**W2SeS3 (P3m1): finding the right pressure for a target lattice parameter a**

This search looks for the pressure that brings the lattice parameter a of W2SeS3 (P3m1) to 3.1850 Å (tolerance 0.0020 Å). Calculations use GFN1-xTB in tblite 0.8.0. The available settings are limited to 0, 1.5, 3 and 4.5 GPa, and the answer must be sought among these.

At 0 GPa the first run comes out at 3.2182 Å.
The value so far is too high. Since pressure usually shortens the lattice parameters, the next run uses 1.5 GPa, which gives 3.2012 Å.
From a straight line through the two latest results, the target should be near 2.9 GPa. At 3 GPa, the closest option, the result is 3.1854 Å.
That is within the tolerance, so the search stops here after three runs.